Goal: among 13 crystals that contain hafnium, one with a band gap of 3.760 eV, within 0.100 eV. The band gap is calculated per candidate with HSE06 in the unnamed code. These calculations start from structures relaxed with PBE+D3(BJ). For guidance we use the mean atomic mass, which is known for all candidates:

| candidate | structure | mean atomic mass (u) |
|---|---|---|
| HfSnSe2S2 | Cm | 86.54 |
| Hf2TeSeS2 | P3m1 | 104.61 |
| ZrHf2VTe8 | P-3m1 | 126.66 |
| HfSnSe4 | P3m1 | 102.18 |
| HfTiCl8 | P2 | 51.00 |
| HfSeS | Cm | 96.51 |
| HfPt3S8 | C2/m | 85.02 |
| HfSe2 | P2_1/c | 112.14 |
| HfO2 | CdI2 type | 70.16 |
| HfSnS4 | P3m1 | 70.91 |
| Hf2Se3S | P3m1 | 104.33 |
| HfBr2F2 | Cmmm | 75.26 |
| HfSn2Se3S3 | P3m1 | 83.22 |

For crystals that contain hafnium, earlier results link a higher mean atomic mass to a smaller band gap in most cases. The choice of candidates follows this rule.

The first candidate is HfSeS. Its band gap comes out as 1.272 eV.

This is too low, so the next candidate has a lower mean atomic mass: HfO2, with 70.16 u. It gives 6.100 eV.

Drawing a straight line through the last two results gives a mean atomic mass of about 82.93 u for the target. Next, then, is HfSn2Se3S3 (83.22 u), with 1.321 eV.

A straight line through the last two results puts the target at a mean atomic mass of about 76.55 u. Of those left, HfBr2F2 comes nearest (75.26 u), and it gives 3.734 eV.

The result matches the target of 3.760 eV, so this is the crystal sought. The search ends after four runs.